The question is at which biaxial strain in the (0001) plane the minimum direct gap of AlGa5N6 (P3m1) reaches 3.542 eV, within 0.004 eV. It is answered by calculations with HSE06@PBE in GPAW. The structures used here are those obtained earlier by relaxation with PBEsol. At settings other than -1.5, -1, -0.5 and 0 %, no runs could be done.

The first run, at 0 %, gives 3.458 eV. Since the search began at an end of the range and the result there is too low, only one side of the range is left to examine. The calculation at -0.5 % gives 3.490 eV. A straight line through the last two runs reaches the target at about -1.31 %. The nearest available setting is -1.5 %, which gives 3.539 eV. This lies within the tolerance, and the search ends after three runs.